Here are 13 films that contain cadmium. We want one whose ionisation energy comes to 6.12 eV, within 0.09 eV. Candidates are calculated one after another with r2SCAN in GPAW. The following table shows the band gap of each candidate. These values come from earlier calculations.

| candidate | crystal structure | film | band gap (eV) |
|---|---|---|---|
| ZnCdO2(11-20) | R3m | 5.1 Å | 1.307 |
| BaCdAsF(100) | P4/nmm | 6.6 Å | 0.888 |
| BaCd2P2(11-20) | P-3m1 | 4.5 Å | 1.351 |
| BaCdPF(100) | P4/nmm | 6.6 Å | 1.028 |
| Cd3Se2S(100) | I-4m2 | 6.5 Å | 1.890 |
| HgCdTe2(11-20) | P3m1 | 6.9 Å | 1.765 |
| Cd2PCl(11-20) | R3m | 8.6 Å | 1.293 |
| CdSnPbTe3(11-20) | P3m1 | 8.8 Å | 0.772 |
| CdSe(11-20) | wurtzite | 6.4 Å | 2.145 |
| CdSiTeC(11-20) | R3m | 3.9 Å | 1.623 |
| CdO(001) | rock salt | 11.8 Å | 0.194 |
| CdSb(001) | Pbca | 8.5 Å | 1.040 |
| MgCd2Te2Se(010) | Cm | 11.2 Å | 2.133 |

Among films that contain cadmium, a larger band gap usually goes with a higher ionisation energy. The search uses this as a guide.

1. The first candidate is HgCdTe2(11-20). Its ionisation energy comes out at 5.53 eV.
2. The result is too low. The next pick is CdSe(11-20), with a larger band gap of 2.145 eV. It returns 6.09 eV.

It lies within the tolerance, so this is the crystal that was sought. The search took two runs.